# Finding the biaxial strain in the (11-20) plane at which SiO2 (P6_322) reaches a target band gap

To find the biaxial strain in the (11-20) plane that brings the band gap of SiO2 (P6_322) to 7.185 eV (tolerance 0.004 eV), we ran a series of HSE06@PBE calculations in GPAW. Structural relaxation had been carried out beforehand with PBE. Only the settings -0.75, 0, +0.75 and +1.5 % are accessible in the present set of runs.

At 0 %, the initial calculation yields 7.248 eV.

A second run at +0.75 %, made because the first value was too high and the direction not yet known, yields 7.220 eV.

At +1.5 %, the setting closest to the linear estimate of +1.69 %, the result is 7.183 eV.

Since this result is within the tolerance, no further runs were needed. In total, the search took three runs.